The question was at which pressure the volume per atom of BaZnSe2 (P3m1) would reach 32.851 Å³, within 0.100 Å³, and we answered it with AM05 calculations in VASP 6.6.1. Only the settings 0, 0.5, 1, 1.5 and 2 GPa are admissible for the calculations.

The first run, at 0 GPa, gave 33.380 Å³. At this point the value was too high. We knew that pressure lowers the volume per atom, so we moved to 0.5 GPa, which gave 32.787 Å³. This result was close enough to the target of 32.851 Å³, and the search ended after two runs. Between the runs, an interpolation put exactly 32.851 Å³ at roughly 0.446 GPa.